We want the biaxial strain in the (0001) plane that brings the minimum direct gap of ScInO3 (R3c) to 2.832 eV, with a tolerance of 0.020 eV. To find it, we run calculations with PBEsol in GPAW at several settings. Only the settings -2.4, -1.2, 0, +1.2 and +2.4 % are open to us, so we work with these.

The first run, at 0 %, gives 2.873 eV. That is too high. From one run we cannot tell which way to go, so we try -2.4 % next. It gives 2.989 eV. Using a linear estimate through the last two points gives about +0.8 %. The nearest setting is +1.2 %, and there the value is 2.795 eV. Neither 0 % nor +1.2 % gives a result within the tolerance, although the target of 2.832 eV lies between them and they are neighbouring settings. The nearer one is +1.2 %, at 2.795 eV. If we join the two results with a straight line, the target is reached at about +0.6 %.